Among 12 films that contain lithium, a crystal with a band gap of 3.872 eV, within 0.100 eV, was sought. Candidates were calculated one after another using PBE in the unnamed plane-wave code. For each candidate, mean nearest-neighbour distance was available from earlier calculations and is shown here.

<table>
<tr><th>candidate</th><th>crystal structure</th><th>film</th><th>mean nearest-neighbour distance (Å)</th></tr>
<tr><td>BaLi2GeS4(100)</td><td>I-42m</td><td>13.4 Å</td><td>2.4123</td></tr>
<tr><td>LiTaO3(11-20)</td><td>R3c</td><td>5.2 Å</td><td>1.8695</td></tr>
<tr><td>LiNbO3(11-20)</td><td>R3c</td><td>10.4 Å</td><td>1.8827</td></tr>
<tr><td>Li2PdO2(010)</td><td>Immm</td><td>3.8 Å</td><td>1.9356</td></tr>
<tr><td>LiAl(110)</td><td>Fd-3m</td><td>20.2 Å</td><td>2.7328</td></tr>
<tr><td>Li4CuAgSb2(11-20)</td><td>R3m</td><td>9.2 Å</td><td>2.6644</td></tr>
<tr><td>LiTiO2(100)</td><td>I4_1/amd</td><td>10.2 Å</td><td>1.9947</td></tr>
<tr><td>Na2LiRh3O6(010)</td><td>C2/m</td><td>9.4 Å</td><td>2.0774</td></tr>
<tr><td>LiLa2RuO6(010)</td><td>P2_1/c</td><td>5.8 Å</td><td>1.9943</td></tr>
<tr><td>LiGaTe2(11-20)</td><td>R3m</td><td>6.6 Å</td><td>2.5847</td></tr>
<tr><td>SrLiSbS3(010)</td><td>P2_1/c</td><td>12.4 Å</td><td>2.4860</td></tr>
<tr><td>Li5Zn7In2P7(110)</td><td>–</td><td>14 Å, In at the surface</td><td>2.4917</td></tr>
</table>

The choice was guided by earlier results for films that contain lithium: in most of them, a larger mean nearest-neighbour distance came with a smaller band gap. For the first candidate, Li4CuAgSb2(11-20), the calculated band gap was 0.273 eV. To bring the value up toward the target, LiTaO3(11-20) was taken next for its smaller mean nearest-neighbour distance of 1.8695 Å. The result was 3.897 eV. This crystal met the tolerance, and the search ended with it. In total, two runs were made.